The question now is at which biaxial strain in the (001) plane the density of TaMo3CN (Cm) reaches 11.00 g/cm³, to within 0.01 g/cm³. I answer it with PBEsol calculations in VASP. For this question I work with the settings 0, +0.75, +1.5 and +2.25 % only, because those are the ones at which a run can be done.

The first run, at 0 %, gives 11.08 g/cm³.

The value so far is too high. Since stretching a crystal usually lowers its density, I move to +0.75 %, which gives 11.00 g/cm³. That meets the target: at +0.75 % the value is 11.00 g/cm³, and it took two runs.